The question addressed is at which thickness of a film with (110) faces the mean nearest-neighbour distance of AlP (zinc blende) reaches 2.3563 Å, within 0.0030 Å. This is answered by PBE calculations in VASP. Only the settings 3.9, 7.8, 11.7 and 15.6 Å are available for the runs.

A first run was made at 15.6 Å, giving 2.3629 Å. Since the first run, at an extreme setting, gave a value that was too high, the settings on one side only are left. The next run is made with 7.8 Å, giving 2.3455 Å. Since the target falls between the values at 7.8 Å and 15.6 Å, a run at 11.7 Å, between the two, was made and gave 2.3561 Å. The result lies within the tolerance of the target, and no further runs are made. In total, three runs were required.